## Finding the biaxial strain in the (001) plane at which LaNbO4 (I4_1/a) has the wanted maximum zone-centre phonon frequency without LO shift

Using PBE in the unnamed plane-wave code, we search for the biaxial strain in the (001) plane that brings the maximum zone-centre phonon frequency without LO shift of LaNbO4 (I4_1/a) to 782.80 cm⁻¹, accepting any result within 0.40 cm⁻¹. We can run the calculation at 0, +0.5, +1 and +1.5 %, but not at settings between these values.

A first run at +1.5 % yields 774.36 cm⁻¹. The first run already used the setting at the end of the range, and its value came out too low. Only settings on one side remain, so the next run used +1 %, which gave 776.98 cm⁻¹. A linear estimate from the two most recent runs gives about -0.11 %. The nearest available setting is 0 %, which yields 782.86 cm⁻¹. That meets the target of 782.80 cm⁻¹ within the tolerance, which ends the search after three runs.

All runs mentioned above appear in the table below, in the same order in which they were made.

```
strain (%)  max. phonon at Γ, no LO shift (cm⁻¹)
1.5                                       774.36
1                                         776.98
0                                         782.86
```